The goal here is to find, among 16 crystals of two elements, one with a shear modulus of 32.1 GPa, within 4.0 GPa. Candidates were calculated one after another with r2SCAN+rVV10 in VASP 6.6.1. The table lists the volume per atom of the candidates, as obtained in earlier calculations.

| candidate | volume per atom (Å³) |
|---|---|
| TlI (Cmcm) | 38.512 |
| WS2 (CdI2 type) | 18.087 |
| SiGe (zinc blende) | 21.154 |
| HfO2 (fluorite) | 10.574 |
| TiO (Pm-3m) | 11.117 |
| CO2 (Cmce) | 13.085 |
| HgO (P3_221) | 16.091 |
| CdSe (rock salt) | 22.737 |
| PbBr2 (P3m1) | 35.219 |
| NiO (rock salt) | 9.113 |
| ZrNi3 (Cu3Au type) | 12.745 |
| CsH (rock salt) | 31.306 |
| HgF2 (fluorite) | 14.176 |
| Al3Ir (P-6m2) | 15.029 |
| ZrSi (rock salt) | 19.595 |
| EuTe (rock salt) | 34.232 |

Earlier data on crystals of two elements point the way here. Those with a larger volume per atom mostly show a lower shear modulus.

A first calculation for EuTe yields a shear modulus of 24.8 GPa. The result lies below the target. We therefore moved to a smaller volume per atom and tried CsH (31.306 Å³), which gives 6.8 GPa. Contrary to the rule of thumb, CsH took the value further from the target. The volume per atom is evidently not the only factor, so the search carries on. Since the value is too low, the next candidate should have a smaller volume per atom. That is CdSe, at 22.737 Å³, and it yields 34.2 GPa. So this is the crystal we were after, and no further candidates need checking.